We seek, among 10 crystals of space group P2_1/c, a crystal with a transverse speed of sound of 1.864 km/s to within 0.070 km/s. Each candidate is calculated in turn with PBE, using VASP. For each of the candidates, the volume per atom has been determined in previous calculations. The values are as follows.

| candidate | volume per atom (Å³) |
|---|---|
| RuSb4 | 25.8 |
| HfO2 | 11.7 |
| TaPO | 14.5 |
| HgSb4 | 34.5 |
| WMoC | 12.6 |
| Mg3N2O8 | 10.9 |
| FeTeS | 17.3 |
| RuAs4 | 19.3 |
| GeS2O6 | 13.7 |
| HfGeO4 | 11.2 |

Earlier results for crystals of space group P2_1/c show that those with a larger volume per atom mostly have a lower transverse speed of sound. This guides the choice among the candidates. We begin with WMoC, for which the calculation gives 3.553 km/s. To bring the result down, a crystal with a larger volume per atom is chosen, namely RuSb4 at 25.8 Å³, and it yields 1.875 km/s. This is the crystal that was sought, and the search ends here.